We want to find the biaxial strain in the (100) plane at which RbSn2PCl6 (P4/mmm) has a volume per atom of 28.93 Å³, to within 0.10 Å³. The calculations use PBEsol in VASP 6.6.1. Calculations can be done at -2.4, -1.2, 0, +1.2 and +2.4 % and at no other settings.

Starting at +1.2 %, we obtain 30.74 Å³.
So far the result is too high. We know that stretching a crystal usually gives it more volume. That points us to 0 %, and this run gives 30.12 Å³.
From a linear estimate, the target should lie near -2.3 %. The closest setting available is -2.4 %, giving 28.91 Å³.
This lands close enough to 28.93 Å³, and we stop.